Calculations with SevenNet-l3i5 in SevenNet 0.13.0, done one candidate at a time, are used to find which of 9 gallium vacancies has a defect formation energy of 3.277 eV within 0.300 eV.

Below, the outward shift of the neighbours of each candidate is given as found in earlier calculations.

| candidate | crystal structure | defect | mean outward shift of neighbours (Å) |
|---|---|---|---|
| AlGa2As3 | I-4m2 | Ga vacancy, cell of 53 atoms | -0.235 |
| AlGaMo6 | Pm-3 | Ga vacancy, cell of 31 atoms | -0.062 |
| GaInO3 | R3c | Ga vacancy, cell of 39 atoms | 0.178 |
| MgScGaO4 | Imma | Ga vacancy, cell of 27 atoms | 0.292 |
| AlGa4As5 | R3m | Ga vacancy (site 4 of 4), cell of 39 atoms | -0.250 |
| Al3Ga2Sb4As | R3m | Ga vacancy (next to 4 Sb), cell of 29 atoms | -0.272 |
| AlGa4InSb6 | P3m1 | Ga vacancy (site 1 of 4), cell of 35 atoms | -0.245 |
| Ga3InSb2As2 | Amm2 | Ga vacancy (site 1 of 2), cell of 31 atoms | -0.197 |
| ScGaN2 | R-3m | Ga vacancy, +1% biaxial strain in the (0001) plane, cell of 27 atoms | 0.158 |

The choice is guided by earlier results for gallium vacancies: those with a larger outward shift of the neighbours mostly have a higher defect formation energy. The Ga vacancy in AlGa4As5 comes first. Its defect formation energy is 2.139 eV. With the result too low, the Ga vacancy in Ga3InSb2As2 is chosen for its larger outward shift of the neighbours of -0.197 Å. It returns 1.344 eV. The Ga vacancy in Ga3InSb2As2 does not follow the rule of thumb: its result lies further from the target. The outward shift of the neighbours is only part of the picture. Since the result falls short of the target, the Ga vacancy in AlGaMo6 follows, its outward shift of the neighbours being larger at -0.062 Å. The result is 3.216 eV. With this result, the crystal sought has been found, and the search stops after three runs.